One candidate at a time, PBEsol calculations in VASP 6.6.1 give the density of 8 crystals of space group P3_121, until one reaches 1.453 g/cm³ within 0.300 g/cm³. The mean atomic mass of each candidate is already known:

| candidate | mean atomic mass (u) |
|---|---|
| Cs | 132.91 |
| Ca | 40.08 |
| Be | 9.01 |
| Sr | 87.62 |
| W | 183.84 |
| Cu | 63.55 |
| In | 114.82 |
| Sc | 44.96 |

For crystals of space group P3_121, earlier results show mean atomic masses and densities rising together in most cases, and the choice of candidates follows this.

In comes first and gives 7.192 g/cm³.

This is too high, so a crystal with a lower mean atomic mass is next: Cu, at 63.55 u. It gives 9.248 g/cm³.

Cu takes the result further from the target, contrary to expectation from its mean atomic mass. Other factors matter, and the search continues. Since the value exceeds the target, Ca follows, with a lower mean atomic mass (40.08 u) and a result of 1.654 g/cm³.

This is within tolerance of the target, 1.453 g/cm³, so this crystal is the one sought. The search took three runs.